Finding the shear strain between [110] and [001] that gives Si (diamond) the wanted mean nearest-neighbour distance

For Si (diamond), the mean nearest-neighbour distance should come to 2.3469 Å, within 0.0007 Å, and the task is to find the shear strain between [110] and [001] that does this. Calculations are made with spline MEAM in LAMMPS 22 Jul 2025. The calculations can be set up at 0, +1.12, +2.25 and +3.38 %, and at no other settings.

I start at 0 %, which gives 2.3518 Å.

The starting point was the extreme setting, and the value it produced was too high. Because no setting lies further out, the remaining candidates are all on one side. Running +1.12 % gives 2.3467 Å.

With this result inside the tolerance, the search is complete after two runs.

To reach exactly 2.3469 Å, the interpolation between runs suggests about +1.08 %.